We seek the pressure at which HfTiPb2O6 (P4/mmm) has a volume per atom of 13.06 Å³, to within 0.03 Å³, and determine it with SevenNet-0 calculations in SevenNet. We are restricted to the settings 0, 3, 6 and 9 GPa, since these are the only ones for which calculations can be run.

The first run, at 0 GPa, gives 13.50 Å³. It helps here to recall that pressure lowers the volume per atom. The value obtained so far is too high, so the next run uses 3 GPa, on the side this indicates, and yields 13.27 Å³.

The last two runs, joined by a straight line, point to roughly 5.7 GPa. At 6 GPa, the nearest available setting, the result is 13.05 Å³. The target of 13.06 Å³ is thus met within the tolerance, and the search ends.